We want to find the strain along [110] under uniaxial stress at which Ba2TiSnO6 (P4mm) has a density of 6.51 g/cm³, give or take 0.01 g/cm³. To do so, we run calculations with PBEsol in VASP. The calculations can only be carried out at a fixed set of settings, namely -1.5, 0, +1.5 and +3 %.

Starting at 0 %, the calculation returns 6.60 g/cm³.

It is known that stretching a crystal usually lowers its density. Because the result obtained so far is too high, the next run uses +3 %, and it yields 6.51 g/cm³.

This result is within the tolerance, which brings the search to an end.